# A search of crystals of space group P-43m that contain phosphorus for a given lattice parameter a

Which of 8 crystals of space group P-43m that contain phosphorus has a lattice parameter a of 5.56 Å, within 0.01 Å? To find out, the lattice parameter a was calculated for one candidate after another with PBEsol+D3 in GPAW. Below is a table of the candidates with their mean atomic mass, which is already known.

```
candidate  mean atomic mass (u)
Ga4SbP3                    61.7
Ga4BiP3                    72.6
AlGa3P4                    45.0
Ga4PN3                     44.0
Ga4AsP3                    55.8
Al3GaP4                    34.3
Ga3InP4                    56.0
GaIn3P4                    67.3
```

The choice of candidates was guided by earlier results for crystals of space group P-43m that contain phosphorus, in which a higher mean atomic mass is mostly accompanied by a larger lattice parameter a.

I began with GaIn3P4, which gives 5.74 Å. The value is above the target, so the next candidate has a lower mean atomic mass. This is Ga4SbP3 (61.7 u), which gives 5.61 Å. A linear estimate based on the last two results suggests a mean atomic mass of about 59.5 u. Of the remaining crystals, Ga3InP4 (56.0 u) lies nearest to this, and its result is 5.55 Å. This is within the tolerance, so this crystal is the one that was being looked for.